This search determines the biaxial strain in the (001) plane that brings the strain normal to the plane of GaIn3N4 (Pm) to -0.7 %, within 0.2 %. Calculations use PBE and are performed in Quantum ESPRESSO. Runs are available only at the following settings: -2, -1, +1 and +2 %.

Run 1, at -1 %: 0.8 %. As a crystal that is stretched in a plane usually gets thinner across it, a value that is too high indicates on which side to continue. The next run uses +2 % and yields -1.5 %. A straight line through the last two runs reaches the target at about +1.0 %. The nearest available setting is +1 %, which gives -0.8 %. This is within the tolerance, and the search ends.